## Finding the pressure at which TiSiGe (P2) reaches a target lattice parameter c

This part of the report searches for the pressure that gives TiSiGe (P2) a lattice parameter c of 4.93 Å, within 0.01 Å, based on calculations with PBE in VASP. Only the settings 0, 4, 8 and 12 GPa were available for the runs.

At 12 GPa, the first calculation gives 4.89 Å. Physics gives a clear hint here: pressure usually shortens the lattice parameters. With the value too low, the next setting to try was 4 GPa, and it produced 4.96 Å. A straight line through the last two runs reaches the target at about 7.4 GPa, so the next run was made at the nearest available setting, 8 GPa, which gives 4.93 Å. Since this result lies within the tolerance, the search was complete after three runs.

All the runs discussed so far are summarised below in the sequence in which they were performed.

| pressure (GPa) | c (Å) |
|---|---|
| 12 | 4.89 |
| 4 | 4.96 |
| 8 | 4.93 |